Using rSCAN in GPAW, we will search for the strain along the line at right angles to a shortest lattice vector under uniaxial stress at which the minimum direct gap of GeSnTeSe (single layer) comes to 0.88 eV, allowing a deviation of 0.01 eV. The structures used here were relaxed beforehand with a different method, LDA. In this tutorial, the only settings we can run are -1.6, -0.8, 0, +0.8 and +1.6 %.

Starting at 0 %, the result is 0.86 eV. That is too low. With only one run, we do not yet know which way to go, so a second run is made at +1.6 %. It gives 0.91 eV. Next, we draw a straight line through the last two points. It meets the target near +0.64 %, so we run at +0.8 %, the closest setting, and get 0.89 eV. Since this lies within the tolerance, no further runs are needed.